# The share of S replaced by Te at which Ga2S3 (Cc) reaches the mean nearest-neighbour distance I was after

Using PBE in the unnamed code, I looked for the share of S replaced by Te at which the mean nearest-neighbour distance of Ga2S3 (Cc) equals 2.48 Å to within 0.02 Å. I could only run the calculations at 0, 33.3, 66.7, 83.3 and 100 %, so the answer has to come from those settings.

At 83.3 %, the result is 2.54 Å. The result is too high, and I do not yet know which way to turn. At 33.3 %, I get 2.37 Å. Drawing a straight line through the last two results, I expect the target near 66 %. I ran the closest available setting, 66.7 %, and got 2.47 Å. That meets the target: at 66.7 %, the value is 2.47 Å, after three runs in total.